Which of 11 crystals of two elements has a band gap of 1.2 eV, within 0.2 eV? The band gap is calculated for one candidate at a time with G0W0@PBE in VASP. The crystal structures had been relaxed with rev-vdW-DF2 before these calculations. As a guide, the known values of the mean atomic mass are listed below for each candidate.

| candidate | structure | mean atomic mass (u) |
|---|---|---|
| AsF5 | I4/m | 28 |
| ZnO | P4_2/mnm | 41 |
| PbTe | rock salt | 167 |
| GaN | P-6m2 | 42 |
| ZnO | P6_3/mmc | 41 |
| CoCl3 | P6_3/mcm | 41 |
| PbTe | Cmcm | 167 |
| ZnO | zinc blende | 41 |
| SnSe2 | CdI2 type | 92 |
| BN | zinc blende | 12 |
| CoBr3 | P6_3/mcm | 75 |

Earlier results for crystals of two elements show a tendency for the band gap to be smaller when the mean atomic mass is higher. This is used to guide the selection.

For GaN, the first candidate, the band gap comes out as 2.2 eV. With the result above the target, we continue with SnSe2, whose mean atomic mass is higher at 92 u. It gives 0.9 eV. A straight line through the last two results puts the target at a mean atomic mass of about 80 u. Of the crystals left, CoBr3 comes nearest, with 75 u, and gives 1.3 eV. CoBr3 meets the target with 1.3 eV, after three runs.